At which strain along [0001] under uniaxial stress does GaCuTeS (R3m) reach a mean nearest-neighbour distance of 2.3464 Å, within 0.0006 Å? Runs with PET-MAD-S 1.6 in UPET answer this. The grid of settings is fixed at -2, -1, 0, +1 and +2 %, so every run has to use one of these.

Run 1: 0 %, result 2.3518 Å.

Current result: too high. Because stretching a crystal usually moves its atoms apart, -1 % is the setting to try next. The run gives 2.3490 Å.

A straight line through the last two runs reaches the target near -1.9 %. Nearest available setting -2 % gives 2.3462 Å.

This result is close enough to 2.3464 Å, and the search ends.